Target: a surface energy of 0.27 J/m² ± 0.03 J/m². Candidates: 12 films that contain sulfur. Method: PET-MAD-S 1.6, UPET 0.3.1, one candidate per run.

The table below lists the mean nearest-neighbour distance of each candidate, taken from earlier calculations.

```
candidate      crystal structure    film  mean nearest-neighbour distance (Å)
MgCdS2(11-20)               P3m1   4.1 Å                                2.394
PbS(110)               rock salt  16.7 Å                                2.780
SnSeS(110)                  Imma   8.0 Å                                2.561
Cd2SeS(110)               P4/mmm  13.8 Å                                2.725
Cs2RbKS6(010)                 Cm  15.3 Å                                2.571
RbLiS(100)                P4/nmm   6.5 Å                                2.686
Nb5Se2S2(001)               C2/m  13.8 Å                                2.544
SiS2(110)                  I-42d   7.8 Å                                2.066
GaAg2BS4(100)                I-4   5.5 Å                                2.094
CuAsS(001)                  Pnma   8.0 Å                                2.204
HgS(110)             zinc blende   6.2 Å                                2.504
Al2CS(11-20)                R-3m   6.4 Å                                2.074
```

For films that contain sulfur, previous results show that the surface energy is mostly lower where the mean nearest-neighbour distance is larger. The next candidate is chosen with this in mind.

Candidate 1: MgCdS2(11-20). Result: 0.46 J/m².

The result exceeds the target. The next candidate therefore has a larger mean nearest-neighbour distance: HgS(110) (2.504 Å), which gives 0.28 J/m².

The crystal sought has thus been found, and the search is complete.